Among 12 crystals of three elements, find one with an elastic constant C11 of 152 GPa to within 10 GPa. Each candidate needs its own LDA calculation in VASP.

Each candidate's volume per atom is already known from earlier work. Here they are.

| candidate | structure | volume per atom (Å³) |
|---|---|---|
| ZrHfN2 | P4/mmm | 11.4 |
| Fe3RhN | Pm-3m | 10.1 |
| BaSnO3 | cubic perovskite | 13.7 |
| Al2SbAs | P-4m2 | 25.5 |
| HfRhBi | half-Heusler | 20.8 |
| HfTi2Fe | P4/mmm | 15.0 |
| Hf3TaC4 | Pm-3m | 11.6 |
| PbZrO3 | cubic perovskite | 13.9 |
| Al2CoCu | P4/mmm | 11.7 |
| HfAg3C | Pm-3m | 15.4 |
| SnSiO4 | I4_1md | 9.8 |
| Al3As2P | P3m1 | 21.7 |

For crystals of three elements, earlier results link volume per atom and elastic constant C11. Where the volume per atom is larger, the elastic constant C11 is mostly lower. That steers the search.

First up is HfTi2Fe, with a result of 284 GPa. A larger volume per atom should bring the value down. So we try Al3As2P, at 21.7 Å³. The result is 145 GPa. The search ends here. This crystal is the one.